Finding the biaxial strain in the (001) plane that gives AuBr (P4_2/ncm) a chosen band gap

Here the biaxial strain in the (001) plane serves as the setting to be tuned. The goal is a band gap of 1.292 eV for AuBr (P4_2/ncm), within 0.010 eV, as calculated with LDA in GPAW 26.7.0. Each crystal structure had first been relaxed using PBE+D3(BJ). Only the settings -2.4, -1.2, 0, +1.2 and +2.4 % are accessible in the calculations.

Starting at 0 %, the calculation returns 1.357 eV. This value is too high. A single run does not show which way to go, so a second run is made at -1.2 %. It gives 1.297 eV. This result lies within the tolerance, so the search ends here.